# Finding the share of Al replaced by Ga that gives AlF3 (ReO3 type) a target volume per atom

I want the share of Al replaced by Ga at which the volume per atom of AlF3 (ReO3 type) reaches 12.4 Å³, within 0.1 Å³. I calculate it with PET-MAD-S 1.6 in UPET. Only 0, 25, 50, 75 and 100 % can be computed, so I stay with those.

First run, at 100 %: 13.3 Å³.
I started at one end of the available settings and the value was too high. Every remaining setting lies on one side. With 75 % the value is 12.9 Å³.
Drawing a straight line through the last two results, I expect the target at about 44 %. At 50 %, the nearest setting, the result is 12.5 Å³.
This result is within the tolerance, so no further runs are needed.